Crystals that contain hafnium and their minimum direct gaps: finding the one we needed

The search ran over 12 crystals that contain hafnium, looking for a minimum direct gap of 4.858 eV within 0.200 eV. Candidates were calculated one after another with MS2 in GPAW.

From earlier calculations we already had the volume per atom of each candidate, listed below.

```
candidate         structure  volume per atom (Å³)
HfTeF2               P4/mmm                  23.5
ZrHfSe4               I-4m2                  26.4
HfPbO3     cubic perovskite                  14.0
Hf3N4                 Fd-3m                  13.1
CaHfO3     cubic perovskite                  13.6
HfO2               fluorite                  10.7
HfO2               P4_2/nmc                  10.9
HfC             zinc blende                  15.8
HfPtSi         half-Heusler                  18.4
LiHfAlPd              F-43m                  15.5
HfPbN2               P4/nmm                  15.9
HfPdGe         half-Heusler                  18.6
```

We relied on a trend from earlier results for crystals that contain hafnium: a larger volume per atom mostly came with a smaller minimum direct gap.

We picked HfC to start with, and it came out at 0.371 eV. The value was too low. Next came HfO2 (P4_2/nmc), a crystal with a smaller volume per atom (10.9 Å³), and it gave 4.894 eV. This was the crystal we wanted, so we stopped there.